### A search over films that contain selenium for a given electron affinity

Calculations with RPBE in GPAW are used to identify which of 12 films that contain selenium has an electron affinity of 5.3 eV, to within 0.1 eV. They are done one candidate at a time. The crystal structures had been relaxed with PBE before these calculations.

The table below lists the band gap of every candidate, taken from earlier calculations.

```
candidate           crystal structure                    film  band gap (eV)
HgSe(110)                 zinc blende                   8.9 Å          0.708
ZnCdSe2(11-20)                    R3m                  16.8 Å          1.289
ZnBeSe2(11-20)                   P3m1                   7.7 Å          2.818
Zn2SeS(11-20)                    P3m1                   3.9 Å          2.959
Pb2SeS(11-20)                    R-3m                   8.6 Å          1.365
ZrSnSe4(110)                     Imma                   8.2 Å          0.372
Pb2TeSe(11-20)                   R-3m                   4.5 Å          1.413
InCuSeS(11-20)                    R3m                   4.0 Å          1.500
Ge3TeSeS(010)                      Cm                   8.0 Å          0.986
HgCdSe2(11-20)                   P3m1                   6.6 Å          1.414
Ge2Sn2Te3Se(010)                   Cm                  10.8 Å          0.696
Cs3Na6B3Se2O7(100)                  –  9 Å, Se at the surface          1.652
```

In earlier results for films that contain selenium, the band gap and the electron affinity mostly move in opposite directions: a larger band gap goes with a smaller electron affinity. This is used to select the next candidate. Starting with HgSe(110), the electron affinity is found to be 4.5 eV. The result falls short of the target. The next candidate therefore has a smaller band gap: ZrSnSe4(110) (0.372 eV), which gives 5.3 eV. The target is met by ZrSnSe4(110), which gives 5.3 eV.